Target: a mean nearest-neighbour distance of 1.889 Å for Ge3SnO8 (C2/m), within 0.001 Å. The setting to vary is the strain along [100] under uniaxial stress. All runs use rigid-ion Morse in LAMMPS. Settings are fixed in advance. They are -2, -1, 0, +1 and +2 %, and runs are possible at these only.

The opening run uses 0 %. It yields 1.898 Å.

The value so far is too high. It is known that stretching a crystal usually moves its atoms apart. The next setting is therefore −2 %. It gives 1.889 Å.

This is within the tolerance. The search ends.